We search 11 crystals of space group P6/mmm for a density of 8.972 g/cm³, within 0.300 g/cm³, calculating one candidate at a time with PBE in VASP 6.6.1. We already know the mean atomic mass of every candidate, as the table shows.

```json
[
  {"candidate": "Ta2PbO3", "mean atomic mass (u)": 103},
  {"candidate": "TaSi2", "mean atomic mass (u)": 79},
  {"candidate": "Sn3TeS2", "mean atomic mass (u)": 91},
  {"candidate": "WTe", "mean atomic mass (u)": 156},
  {"candidate": "BiO4", "mean atomic mass (u)": 55},
  {"candidate": "Al4RuGe", "mean atomic mass (u)": 47},
  {"candidate": "AlC", "mean atomic mass (u)": 19},
  {"candidate": "ScAl4", "mean atomic mass (u)": 31},
  {"candidate": "Hf4C", "mean atomic mass (u)": 145},
  {"candidate": "ScF6", "mean atomic mass (u)": 23},
  {"candidate": "Cu3Sn2", "mean atomic mass (u)": 86}
]
```

The choice follows a trend seen in earlier results for crystals of space group P6/mmm. Those with a higher mean atomic mass mostly have a higher density.

We begin the search with ScAl4 and obtain 2.445 g/cm³.

The value is too low. Next comes Hf4C, whose mean atomic mass of 145 u is higher, and it gives 9.385 g/cm³.

The value is too high. Next comes Ta2PbO3, whose mean atomic mass of 103 u is lower, and it gives 9.036 g/cm³.

The result lies within the tolerance of the target, which makes this the crystal we seek.